Aim of this series: pick out, from 11 crystals of space group I4/mmm, a crystal with an effective electron mass of 0.63 mₑ within 0.03 mₑ, calculating one candidate at a time with r2SCAN in VASP. Structures used here came from an earlier relaxation with PBEsol.

The band gap of each candidate was already known from earlier calculations:

```
candidate	band gap (eV)
Na2La2Ti3O10	2.54
Pb5Te4S	0.56
K2Na2Cl2O	1.56
Na2PtH4	2.52
Sc2Al2InN5	1.20
Li3AsO4	1.93
Na2Li3F5	7.91
Li3PO4	3.20
K2Na2I2O	1.98
Li3SbO4	2.46
CsAuI2Cl	0.49
```

Guide for the choice: in earlier results for crystals of space group I4/mmm, those with a larger band gap mostly also had a larger effective electron mass.

First candidate: Sc2Al2InN5. Its effective electron mass came out as 0.33 mₑ. The last result was below the target. Next was Li3PO4, chosen for its larger band gap of 3.20 eV, and it gave 1.04 mₑ. Fitting a straight line to the last two results pointed to a band gap of about 2.05 eV. Next was K2Na2I2O, with 1.98 eV, the nearest available. Result: 0.34 mₑ. A straight line through the last two results put the target at a band gap of about 2.49 eV. Of those left, Na2PtH4 came nearest (2.52 eV) and gave 0.55 mₑ. The last two results, joined by a straight line, placed the target near a band gap of 2.73 eV. The nearest candidate left, Na2La2Ti3O10 at 2.54 eV, was run next and gave 0.63 mₑ. The value fell within the tolerance, so the search ended with this crystal.